Picking one of the elemental crystals by its maximum zone-centre phonon frequency without LO shift

The question here is which of 15 elemental crystals has a maximum zone-centre phonon frequency without LO shift of 330.3 cm⁻¹, within 10.0 cm⁻¹, where the maximum zone-centre phonon frequency without LO shift is calculated with LDA in SIESTA one candidate at a time.

From previous calculations we already know the volume per atom of each candidate. These values are listed here.

| candidate | structure | volume per atom (Å³) |
|---|---|---|
| Si | diamond | 19.9 |
| Zr | hcp | 21.9 |
| Ni | hcp | 10.0 |
| Ru | hcp | 13.2 |
| Si | Ia-3 | 17.9 |
| Nb | hcp | 17.7 |
| Y | hcp | 29.9 |
| In | Cmcm | 25.2 |
| Ir | Fd-3m | 14.9 |
| Au | hcp | 16.6 |
| C | diamond | 5.6 |
| Pt | hcp | 14.8 |
| Rh | hcp | 13.4 |
| Sn | P6_3/mmc | 34.3 |
| Pd | hcp | 14.2 |

Since earlier results for elemental crystals show that those with a larger volume per atom mostly have a lower maximum zone-centre phonon frequency without LO shift, we let the volume per atom guide which candidate comes next. The first candidate is Nb, and its maximum zone-centre phonon frequency without LO shift comes out as 248.5 cm⁻¹. Below target. The next choice is Ir, with a smaller volume per atom of 14.9 Å³. Its result is 336.6 cm⁻¹. This crystal therefore fulfils the search, which ends after two runs.